Among 12 crystals of two elements, one with a minimum direct gap of 2.5 eV is sought. The tolerance is 0.1 eV. Calculations run one by one with VASP and r2SCAN. These calculations start from structures relaxed with PBE.

The following table lists each candidate with its mean atomic mass.

```
candidate    structure  mean atomic mass (u)
Si3Sn             P3m1                 50.74
SiC           wurtzite                 20.05
Cs2Pt         P6_3/mmc                153.63
TeSe5               C2                 87.08
SnC        zinc blende                 65.36
HgCl2            I-42d                 90.50
ZnSe       zinc blende                 72.18
ZnO          rock salt                 40.69
RuS2              Pa-3                 55.06
NaS              P-62m                 27.52
CaF2          fluorite                 26.02
ZnF2            rutile                 34.46
```

The choice of candidate follows a rule for crystals of two elements. In earlier results, a higher mean atomic mass mostly came with a smaller minimum direct gap.

The search starts with Cs2Pt. The result is 2.0 eV. This is below the target. The next candidate should have a lower mean atomic mass. The choice is HgCl2 (90.50 u), which gives 2.5 eV. The crystal matches the target within the tolerance. No further candidates are needed.